Screening crystals that contain selenium for a given Debye temperature

Here 13 crystals that contain selenium are screened for a Debye temperature of 213.9 K, within 5.0 K. The Debye temperature of each candidate is computed separately with PET-MAD-S 1.6+D3(BJ) in UPET 0.3.1. For all candidates, the mean atomic mass is known in advance. It is listed in the following table.

```
candidate      structure  mean atomic mass (u)
Sb2Te2Se              Cm                115.54
Mg3CdSe2S2            Pm                 50.92
Cd2Hg2Te3Se           Cm                135.97
In4Se3S               Pm                 91.03
CaCu2SiSeS3           Cm                 46.30
Zn3HgTe2Se2         Pmm2                101.23
Al4Cu4Te3SeS4         P1                 59.51
Bi2Sb2Te2Se3S         Cm                118.57
Be3CdSeS3           P3m1                 39.32
Cd8TeSe7            P3m1                 98.73
Y4As2Se3           P-6m2                 82.49
Mg3CdSe2S2            Cm                 50.92
Zn2GeSe2S2         P-42m                 60.78
```

The choice of candidates rests on earlier results for crystals that contain selenium. In these, the Debye temperature is mostly lower where the mean atomic mass is higher.

The first calculation is for Mg3CdSe2S2 (Cm). It yields a Debye temperature of 265.1 K.

The result is above the target. The next candidate, Zn2GeSe2S2, has a higher mean atomic mass of 60.78 u and gives 285.1 K.

Contrary to expectation, Zn2GeSe2S2 lies further from the target. This shows that the mean atomic mass alone does not decide the outcome. Since the result lies above the target, a crystal with a higher mean atomic mass is taken next: In4Se3S, at 91.03 u, which gives 210.7 K.

The target was 213.9 K, and this result lies within the tolerance. This crystal is therefore the one that was sought.